Using share of Te replaced by Se to adjust the lattice parameter a of WTe2 (single layer)

The question is this. At which share of Te replaced by Se does the lattice parameter a of WTe2 (single layer) reach 3.49 Å, within 0.01 Å? We answer it with calculations using PBEsol in the unnamed code. The available settings are limited to 0, 16.7, 66.7, 83.3 and 100 %. Other settings cannot be computed.

At 100 %, the starting point, the value comes out as 3.27 Å. The opening run, at one extreme of the settings, fell short of the target. Because of this, only settings on one side are left. We try 66.7 % next and obtain 3.34 Å. Still short of the target, we push on in the same direction. At 16.7 % the value is 3.46 Å. Drawing a straight line through the last two results, we expect the target near 4 %. We run at 0 %, the closest setting available, and obtain 3.49 Å. This is within the tolerance of the target, so the search ends after four runs.

The runs described so far are gathered below. Each row is one run, listed in the order in which it was made.

```
share replaced (%)  a (Å)
100                  3.27
66.7                 3.34
16.7                 3.46
0                    3.49
```